The target is a band gap of 0.833 eV, within 0.060 eV, among 14 crystals that contain indium. Calculations with HSE06+D4 in the unnamed plane-wave code were done for one candidate at a time. Prior to the calculations reported here, each structure was relaxed with PBEsol. Below is a table of the candidates with their mean atomic mass, which is already known.

```
candidate    structure  mean atomic mass (u)
Ga3In4As7          R3m                 85.21
Ga2In2AsP3          Cm                 67.12
InAgO2            R-3m                 63.67
In2S             Pn-3m                 87.23
GaInBiAs           R3m                117.11
GaIn2As2P           Cm                 80.03
AlGa3In2As6       P31m                 76.28
AlGaIn4As6          Cm                 83.79
Al2In4P3N3          Cm                 54.02
Al2Ga3InAs6       P31m                 68.96
Ga3In2N5           R3m                 50.88
GaInAs2           P3m1                 83.60
Al2In4As3P3         Cm                 69.24
Al2In4Sb3P3         Cm                 80.95
```

The choice of candidates was guided by earlier results for crystals that contain indium, in which a higher mean atomic mass is mostly accompanied by a smaller band gap.

For the first candidate, Al2In4As3P3, the band gap is 1.565 eV. As this is too high, a crystal with a higher mean atomic mass was needed, and In2S, at 87.23 u, gives 0.000 eV. The last two results give a linear estimate of about 77.65 u for the mean atomic mass. Among those left, AlGa3In2As6 comes nearest at 76.28 u, and its result is 0.919 eV. Based on a straight line through the last two results, the mean atomic mass needed is about 77.30 u. The closest remaining candidate is GaIn2As2P (80.03 u), giving 0.994 eV. The result for GaIn2As2P moved away from the target, against the rule of thumb, so the mean atomic mass is clearly not all that matters. The search continues below. Since the result is too high, I moved to Ga3In4As7, whose mean atomic mass is higher at 85.21 u, and this gives 0.480 eV. A linear estimate based on the last two results suggests a mean atomic mass of about 81.65 u. Of the remaining crystals, Al2In4Sb3P3 (80.95 u) lies nearest to this, and its result is 0.806 eV. Since this is within the tolerance, the search ended here with the crystal that was being looked for, having needed six runs.